### Finding the pressure at which Ni3Pt2Si3Ge2 (P3m1) reaches a target density

At which pressure does the density of Ni3Pt2Si3Ge2 (P3m1) reach 8.922 g/cm³, within 0.040 g/cm³? We answer this with r2SCAN calculations in VASP 6.6.1. Only a fixed set of settings can be used. These are 0, 3, 6 and 12 GPa.

The first run, at 0 GPa, gives 8.698 g/cm³.

With the value too low, and knowing that pressure raises the density, we choose 6 GPa. This run gives 9.086 g/cm³.

By a straight line through the last two runs, the target lies near 3.5 GPa. The nearest setting is 3 GPa. It yields 8.903 g/cm³.

That is within the tolerance, so the search stops here.

The runs are summed up in the table that follows. They appear in the order in which they were made.

```
pressure (GPa)  density (g/cm³)
0                         8.698
6                         9.086
3                         8.903
```